## Search for a given maximum zone-centre phonon frequency without LO shift among crystals that contain hafnium

The search looked for a maximum zone-centre phonon frequency without LO shift of 618 cm⁻¹, within 20 cm⁻¹, among 16 crystals that contain hafnium. Each candidate was calculated in turn in MACE at the MACE-MPA-0 level. Values of mean nearest-neighbour distance from earlier calculations were available for all candidates and are given below.

| candidate | structure | mean nearest-neighbour distance (Å) |
|---|---|---|
| HfTi2C2 | P6_3/mmc | 2.1469 |
| HfHgCO | P3m1 | 2.0624 |
| ZrHfSi4 | Amm2 | 2.5720 |
| Hf2CoNi3Si4 | C222 | 2.3794 |
| HfNbSn2O8 | P-4m2 | 2.0420 |
| CsLaHf2O6 | P4/mmm | 2.2430 |
| BaHfTi2O6 | R32 | 2.0565 |
| HfTiSe4 | Pc | 2.6003 |
| ZrHf2TiS8 | C222 | 2.4667 |
| HfRu2Pb3O9 | Cmmm | 2.1580 |
| Zr2Hf3TiN6 | Cm | 2.2233 |
| HfCo3P2 | P6/mmm | 2.3163 |
| HfSnO3 | R3m | 2.0856 |
| Hf4VC5 | I4/mmm | 2.2148 |
| HfTiSiGe | P2_1/m | 2.5766 |
| ZrHfGe2O8 | Amm2 | 1.9459 |

The choice of candidates followed earlier results for crystals that contain hafnium, in which a larger mean nearest-neighbour distance mostly came with a lower maximum zone-centre phonon frequency without LO shift.

1. For the first candidate, HfTiSiGe, the result was 389 cm⁻¹.
2. A candidate with a smaller mean nearest-neighbour distance was needed because the result was too low. HfCo3P2, with 2.3163 Å, gave 364 cm⁻¹.
3. Against expectation, HfCo3P2 moved the result away from the target, showing that the mean nearest-neighbour distance did not settle the matter. Since the value fell short of the target, the next candidate was HfNbSn2O8, with a smaller mean nearest-neighbour distance of 2.0420 Å. Its result was 662 cm⁻¹.
4. A straight line through the last two results put the target at a mean nearest-neighbour distance of about 2.0825 Å. Of the remaining candidates, HfSnO3 came nearest, at 2.0856 Å, and it gave 540 cm⁻¹.
5. Drawing a straight line through the previous two results pointed to a mean nearest-neighbour distance of about 2.0577 Å. Among those left, BaHfTi2O6 (2.0565 Å) was closest. Its result was 598 cm⁻¹.

With this result the crystal sought was found, and no further candidates were calculated.